For SiO2 (Ima2), the question was which strain along [100] under uniaxial stress would bring the transverse strain to -0.639 %, within 0.050 %. Runs with PET-OMAD-S in UPET were made to settle it. Runs could be carried out only at -1, -0.5, +0.5 and +1 %, so the search was restricted to these settings.

The first run, at -0.5 %, gave 0.111 %.

Given a value that was too high, and given that a crystal that is stretched in one direction usually shrinks across it, the search moved to +1 %. The calculation returned -0.639 %.

The result was close enough to -0.639 %, within the tolerance, and the search stopped here.